Target for this search: an elastic constant C11 of 302.0 GPa, within 5.0 GPa, among 9 crystals of space group P-6m2 that contain ruthenium. The candidates are calculated one by one with SevenNet-l3i5 in SevenNet 0.13.0.

The table below lists the volume per atom of the candidates, taken from previous calculations.

| candidate | volume per atom (Å³) |
|---|---|
| CoPd2RuGe2 | 14.004 |
| GaRu6Sn | 14.835 |
| Ru4SiPb | 15.161 |
| Co5CuRu | 11.667 |
| Al2Co3Ru3 | 12.831 |
| Pd2IrRuGe2 | 14.757 |
| Al5CuRu | 14.970 |
| Ni5CuRu | 11.486 |
| YGaRu3Bi | 19.217 |

The choice is guided by a trend seen in earlier results for crystals of space group P-6m2 that contain ruthenium: where the volume per atom is larger, the elastic constant C11 is mostly lower. First, CoPd2RuGe2 was calculated, giving 255.8 GPa. The value lies below the target. The next calculation was for Co5CuRu, which has a smaller volume per atom (11.667 Å³), and the result was 301.8 GPa. The result matches the target of 302.0 GPa, so this is the crystal that was looked for. The search took two runs.